This search looks for the share of W replaced by Mo that brings the volume per atom of WO3 (ReO3 type) to 13.634 Å³ within 0.006 Å³, using the unnamed code with PBEsol. The set of settings that can be run is fixed to 0, 33.3, 66.7 and 100 %.

Running at 33.3 % first, we obtain 13.671 Å³. Too high so far. A second run at 0 % will show which direction to take, and it gives 13.712 Å³. The last two results, joined by a straight line, point to about 63 %. Running at the nearest available setting, 66.7 %, gives 13.632 Å³. This is within the tolerance of the target, so the search stops here.

For reference, here are all of the runs from this section in the order they were made.

```
share replaced (%)  volume per atom (Å³)
33.3                              13.671
0                                 13.712
66.7                              13.632
```